I go through 15 crystals that contain hafnium one by one, calculating the formation energy with r2SCAN in VASP, until one is within 0.200 eV/atom of -2.327 eV/atom.

For each candidate the mean nearest-neighbour distance is already known from earlier calculations, as follows.

```
candidate,structure,mean nearest-neighbour distance (Å)
HfGe2SnO8,I-4,1.83
YHf2Nb,Pmm2,3.06
Y4HfTi2SnO14,C2/m,2.05
Hf5Ge2SnC2,R3m,2.37
HfSi2GeTe8,P3m1,2.54
Hf3WO8,P-4m2,2.06
Hf2TiO6,P-3m1,2.11
Hf3GeO8,P-4m2,1.99
ZrHfS4,R-3m,2.55
HfTi2VSi4,Pmm2,2.56
Zr3HfSe8,P1,2.67
Hf3N4,C2/m,2.14
HfPdGe2,I4/mcm,2.70
Hf2NbVO8,Cmm2,2.01
La2HfN2O2,P-6m2,2.27
```

I go by a trend from earlier results for crystals that contain hafnium: the ones with a larger mean nearest-neighbour distance mostly also have a higher formation energy.

I start with Hf2NbVO8: -3.353 eV/atom. The result is too low. Next is La2HfN2O2, with a mean nearest-neighbour distance of 2.27 Å, which is larger. It gives -2.487 eV/atom. That is the one. I stop here.